### Pressure as a control on the mean nearest-neighbour distance of ZrPtGe (half-Heusler)

The aim is to find the pressure at which ZrPtGe (half-Heusler) attains a mean nearest-neighbour distance of 2.6473 Å, to within 0.0030 Å. Calculations with SCAN in GPAW provide the answer. Only the settings 0, 3, 6 and 12 GPa enter the calculations, so the answer must come from among them.

At 6 GPa, the first calculation yields 2.6187 Å. The search now has a value that is too low. Because pressure usually brings the atoms closer together, it turns to 0 GPa, and this run produces 2.6484 Å. This meets the target of 2.6473 Å within the tolerance, so no further runs are needed. The runs, interpolated, give exactly 2.6473 Å at about 0.22 GPa.